Goal: find among 13 films with (001) faces one with an electron affinity of 3.89 eV within 0.10 eV. Candidates are calculated one after another using PBE0@PBE in GPAW. The input structures had been relaxed with PBE first.

Earlier calculations give the band gap for every candidate. These values are listed here.

```
candidate,crystal structure,film,band gap (eV)
ZrO2(001),P2_1/c,8.0 Å,6.6
AlPO4(001),P2_1,4.5 Å,8.2
TlCl(001),rock salt,13.1 Å,4.6
SnS2(001),Fd-3m,5.3 Å,2.8
ZrHfO4(001),P2_1/c,10.8 Å,6.1
YNbO4(001),P2/c,8.0 Å,6.3
K3BrCl2(001),Immm,20.7 Å,6.2
CdSe2(001),Pa-3,10.1 Å,2.0
AgCl(001),rock salt,11.2 Å,3.4
PbSe(001),rock salt,18.6 Å,1.8
PbS(001),rock salt,6.0 Å,2.9
KF(001),rock salt,13.5 Å,7.8
SiO2(001),P4_12_12,8.8 Å,6.3
```

Earlier results for films with (001) faces show a trend. Those with a larger band gap mostly have a smaller electron affinity. This guides the choice of the next candidate. SnS2(001) is calculated first. It gives 4.21 eV. The value is too high, so the search moves to a larger band gap. AgCl(001) has 3.4 eV, and its result is 3.83 eV. Done. AgCl(001), with 3.83 eV. Total: two runs.